# Minimum direct gap of WMo3Se7S (single layer) as a function of biaxial strain in its plane

For WMo3Se7S (single layer), the biaxial strain in its plane is varied until the minimum direct gap reaches 1.54 eV, within 0.01 eV. Each value comes from WC in PySCF 2.15.1. Structures come from an earlier relaxation with r2SCAN. Only the settings -2, -1, 0, +1 and +2 % are available for runs.

At 0 %, the calculation gives 1.45 eV.

The result lies below the target. To find the direction, a second run at -1 % follows, giving 1.54 eV.

This is within tolerance: -1 % gives 1.54 eV against a target of 1.54 eV, after two runs.